We sought the biaxial strain in the (111) plane at which the volume per atom of Ta (bcc) reached 18.20 Å³ to within 0.02 Å³, using EAM calculations in LAMMPS. The available runs covered -0.5, 0, +0.5 and +1 % and no other settings.

At 0 %, the first result was 18.01 Å³. +1 % came next and gave 18.21 Å³. It was chosen because the value had been too low and stretching a crystal usually gives it more volume. The value was within the tolerance, which ended the search. Interpolated between the runs, 18.20 Å³ itself corresponded to about +0.950 %.